Among 11 crystals of space group P-42_1m, we look for one whose formation energy comes to -2.36 eV/atom, with a tolerance of 0.10 eV/atom. We compute the formation energy candidate by candidate, using r2SCAN in VASP 6.6.1. From earlier calculations, I already know the mean nearest-neighbour distance of every candidate:

```
candidate  mean nearest-neighbour distance (Å)
AlAgTe2                                   2.78
HfGeO4                                    1.93
Ag3Se2                                    2.64
SiGeO4                                    1.79
GaAgTe2                                   2.81
WO3                                       1.80
MgSb2O6                                   1.93
Na2SrSiS4                                 2.39
HfWO4                                     1.99
NaGe5                                     2.54
RuWO4                                     1.93
```

Among crystals of space group P-42_1m, a larger mean nearest-neighbour distance mostly goes with a higher formation energy, according to earlier results. This guides which candidate I pick next.

1. We start with Ag3Se2, whose formation energy comes out at -0.07 eV/atom.
2. To bring the result down, we look for a crystal with a smaller mean nearest-neighbour distance. WO3, at 1.80 Å, gives -2.31 eV/atom.

The search stops here, after two runs, because this crystal meets the target closely enough.